**How to screen crystals that contain palladium for a target bulk modulus**

In this example, the question is which of 9 crystals that contain palladium has a bulk modulus of 83.94 GPa, within 3.00 GPa. We calculate the bulk modulus for one candidate at a time, using SevenNet-0 in SevenNet. Since the volume per atom of each candidate was calculated earlier, we can list it right away:

```json
[
  {"candidate": "TiPd", "structure": "P4/mmm", "volume per atom (Å³)": 15.77},
  {"candidate": "MnPd3", "structure": "Cu3Au type", "volume per atom (Å³)": 15.22},
  {"candidate": "CoPd3Si8", "structure": "Pm-3m", "volume per atom (Å³)": 15.55},
  {"candidate": "NiPdSiGe", "structure": "P2_1/m", "volume per atom (Å³)": 14.47},
  {"candidate": "Co3PdSi2Ge2", "structure": "Pm", "volume per atom (Å³)": 13.25},
  {"candidate": "Pd3GePb2", "structure": "R-3m", "volume per atom (Å³)": 19.69},
  {"candidate": "BaPdS2", "structure": "Imma", "volume per atom (Å³)": 23.20},
  {"candidate": "Co2Ni2PdPt3", "structure": "Pmm2", "volume per atom (Å³)": 13.42},
  {"candidate": "In2NiAuPd2", "structure": "P3m1", "volume per atom (Å³)": 16.75}
]
```

Among crystals that contain palladium, those with a larger volume per atom have mostly shown a lower bulk modulus in earlier results. That rule guides the choice here. As a first try, Co3PdSi2Ge2 gives 159.07 GPa. Because the result is too high, we choose Pd3GePb2, whose volume per atom of 19.69 Å³ is larger. Its result is 87.41 GPa. That is too high, so next is a crystal with a larger volume per atom: BaPdS2, at 23.20 Å³. It gives 56.60 GPa. After three runs, it is time to take stock. The rule behind the search, together with the results we have, places the wanted volume per atom between 19.69 Å³ and 23.20 Å³. No candidate that is still untried lies in that range. Of everything computed, Pd3GePb2 came nearest, at 87.41 GPa.